**Share of Sn replaced by Si as a means to set the density of SnO2 (rutile)**

The question is at which share of Sn replaced by Si the density of SnO2 (rutile) reaches 5.450 g/cm³, within 0.100 g/cm³. Calculations with PBEsol in VASP answer it. The available runs are limited to 0, 25, 50, 75 and 100 %.

A first run is made at 100 %. The result is 4.228 g/cm³. The opening run used the extreme setting at one end. Its result was too low. So the search moves inward to 75 %. This gives 5.122 g/cm³. The result moved the right way, not far enough. The search goes on to 50 %, which gives 5.811 g/cm³. The best available setting is 75 %, with 5.122 g/cm³. It is not within the tolerance of the target, 5.450 g/cm³. The target falls between the results of the neighbouring settings 50 % and 75 %. Interpolating linearly between them gives about 63 %.